**A screen of crystals of space group R-3m that contain boron for a chosen mean nearest-neighbour distance**

Using GPAW with PBE, we calculate the mean nearest-neighbour distance of 14 crystals of space group R-3m that contain boron one at a time, until one reaches 2.2979 Å within 0.0200 Å. Below, every candidate appears with its known mean atomic mass.

| candidate | mean atomic mass (u) |
|---|---|
| BP | 21 |
| TaV2B6 | 39 |
| TiTaB2 | 63 |
| Ge2B13 | 19 |
| NbMo2B6 | 39 |
| Ti2MoB6 | 29 |
| Ba2HgB2O6 | 54 |
| TaNbB2 | 74 |
| LuY2B6 | 46 |
| TiMo2B6 | 34 |
| Y2MgB6 | 30 |
| B13C2 | 11 |
| InBN2 | 38 |
| TaNb2B6 | 48 |

Among crystals of space group R-3m that contain boron, a higher mean atomic mass has mostly gone with a larger mean nearest-neighbour distance in earlier results, and the search uses this as a guide.

Starting from Y2MgB6, the calculated mean nearest-neighbour distance is 2.0865 Å. With the result too low, we turn to TaNb2B6, which has a higher mean atomic mass (48 u). Result: 2.0068 Å. The rule of thumb fails for TaNb2B6, whose result moved away from the target. Mean atomic mass is not everything, so we keep going. With the result too low, we turn to TiTaB2, which has a higher mean atomic mass (63 u). Result: 2.2769 Å. Since the result falls short, the next pick has a higher mean atomic mass: TaNbB2 at 74 u, yielding 2.3019 Å. The search is therefore over: this crystal meets 2.2979 Å.